**Finding a target ionisation energy within films that contain sulfur**

Which of 14 films that contain sulfur has an ionisation energy of 5.208 eV, within 0.090 eV? I calculate the ionisation energy with r2SCAN in VASP, one candidate at a time. The mean nearest-neighbour distance of each candidate is known from earlier calculations and is listed below.

| candidate | crystal structure | film | mean nearest-neighbour distance (Å) |
|---|---|---|---|
| CdHgTeS(11-20) | R3m | 8.9 Å | 2.588 |
| PbSO3(010) | P2_1/m | 8.1 Å | 1.728 |
| Cd3Se2S(001) | Immm | 11.8 Å | 2.686 |
| CaSO4(001) | Cmcm | 14.0 Å | 1.617 |
| Pb4Te3S(100) | C2/m | 21.8 Å | 3.002 |
| MgZnSeS(11-20) | P3m1 | 4.0 Å | 2.336 |
| BaTeS2(100) | P-42_1m | 7.2 Å | 2.612 |
| Cd2HgTe2S(010) | Imm2 | 8.9 Å | 2.657 |
| Zn3SeS2(11-20) | P3m1 | 5.8 Å | 2.297 |
| ZnCd2SeS2(100) | I-4m2 | 6.1 Å | 2.433 |
| Li2SO4(100) | P2_1/c | 8.1 Å | 1.595 |
| CuAgS(010) | Pnma | 4.0 Å | 2.236 |
| CdHgSeS(11-20) | P3m1 | 6.4 Å | 2.511 |
| Sn3TeSeS(11-20) | P3m1 | 6.4 Å | 2.669 |

My choice was guided by earlier results for films that contain sulfur. In these, a larger mean nearest-neighbour distance mostly comes with a lower ionisation energy.

1. Starting with CaSO4(001), I obtain an ionisation energy of 7.471 eV.
2. Since the value is above the target, I choose Cd3Se2S(001), whose mean nearest-neighbour distance is larger at 2.686 Å. Its result is 5.179 eV.

It matches the target of 5.208 eV, so the search ends with this crystal.